# How the pressure sets the density of HC2 (P2_1/c)

We look for the pressure that brings the density of HC2 (P2_1/c) to 1.63 g/cm³, with a tolerance of 0.01 g/cm³. The calculations use rVV10 as implemented in VASP 6.6.1. Runs can be carried out at 0, 1, 2 and 3 GPa but not in between or beyond these settings.

The first run, at 0 GPa, gives 1.49 g/cm³.

It is well established that pressure raises the density. With the current value too low, the sensible next choice is 1 GPa, and it yields 1.57 g/cm³.

A straight line through the last two runs reaches the target at about 1.7 GPa. The nearest available setting is 2 GPa, which gives 1.63 g/cm³.

With the result inside the tolerance around the target of 1.63 g/cm³, the search is complete.